At which shear strain between [11-20] and [0001] does the mean nearest-neighbour distance of TiTaSi2 (P-6m2) reach 2.635 Å, within 0.002 Å? You answer this with r2SCAN calculations in VASP. Only the settings 0, +1.12, +2.25 and +3.38 % are available for runs.

A first calculation at 0 % gives 2.660 Å. The first value is too high, and the setting behind it already lies at the edge of the range. The remaining candidates all lie on one side, and +1.12 % comes next. It yields 2.648 Å. A straight line through the two latest points meets the target at roughly +2.3 %. At +2.25 %, the nearest setting, the result is 2.635 Å. That meets the target within the tolerance. The search ends here, after three runs.